**Target mean nearest-neighbour distance among crystals of space group P3m1**

Among 10 crystals of space group P3m1, the workflow seeks one with a mean nearest-neighbour distance within 0.030 Å of 1.982 Å, calculating the mean nearest-neighbour distance with r2SCAN+rVV10 in the unnamed plane-wave code for one candidate at a time. The mean atomic mass is available for all candidates beforehand:

| candidate | mean atomic mass (u) |
|---|---|
| MgZnO2 | 30.42 |
| Nb2TeSe | 98.10 |
| Ti2TeSe2S | 68.89 |
| Al3NiPt | 66.94 |
| Sc4In2Sb3N3 | 68.06 |
| Pt2Re2Te7Se | 144.56 |
| Al3NiAg | 49.50 |
| MgZn2Te3 | 89.64 |
| TiSi3SnC3 | 35.86 |
| Si2Ge | 42.93 |

Among crystals of space group P3m1, earlier results show that a higher mean atomic mass mostly goes with a larger mean nearest-neighbour distance. This guides the choice of candidates.

Starting with Al3NiAg, the result is 2.441 Å. Since the value is too high, the next candidate is MgZnO2, whose mean atomic mass is lower (30.42 u). Result: 1.965 Å. The crystal therefore meets the target 1.982 Å, which completes the search.